We have 14 crystals of three elements and want one with a density of 7.529 g/cm³, give or take 0.300 g/cm³. The density is obtained from PET-OMat-S calculations in UPET, for one candidate after another. The mean atomic mass is already known for every candidate and is listed below.

<table>
<tr><th>candidate</th><th>mean atomic mass (u)</th></tr>
<tr><td>NiIrGe2 (Pmn2_1)</td><td>99.0</td></tr>
<tr><td>AlCu2Pt (R3m)</td><td>87.3</td></tr>
<tr><td>Mn3O2F4 (Pmn2_1)</td><td>30.3</td></tr>
<tr><td>Al4As3P (P-43m)</td><td>45.5</td></tr>
<tr><td>AgAu2Pd3 (Amm2)</td><td>136.8</td></tr>
<tr><td>WSiGe (Cmmm)</td><td>94.9</td></tr>
<tr><td>GaAuSn (I4mm)</td><td>128.5</td></tr>
<tr><td>Zn2NiPd (Pmmm)</td><td>74.0</td></tr>
<tr><td>Zn3BeS4 (P3m1)</td><td>41.7</td></tr>
<tr><td>CaZrC4 (C2/m)</td><td>29.9</td></tr>
<tr><td>Cr6GeSn (P-6m2)</td><td>62.9</td></tr>
<tr><td>ZrHfPd6 (P4/mmm)</td><td>113.5</td></tr>
<tr><td>Mg2CdO3 (I-4m2)</td><td>34.8</td></tr>
<tr><td>Mn3Ru3Ge2 (Amm2)</td><td>76.7</td></tr>
</table>

We choose with a rule drawn from earlier results for crystals of three elements: a higher mean atomic mass mostly means a higher density.

1. We calculate Mn3Ru3Ge2 first and obtain 9.390 g/cm³.
2. To bring the value down, we pick Cr6GeSn, whose mean atomic mass of 62.9 u is lower. This yields 7.871 g/cm³.
3. Too high. The next candidate, Al4As3P, has a lower mean atomic mass (45.5 u) and gives 3.304 g/cm³.

It is worth recording where this search finishes. The bounds on the mean atomic mass are 45.5 u and 62.9 u, fixed by the results so far and by the guiding rule, and no untried crystal falls between them. The best we managed was 7.871 g/cm³, for Cr6GeSn, after three runs in total.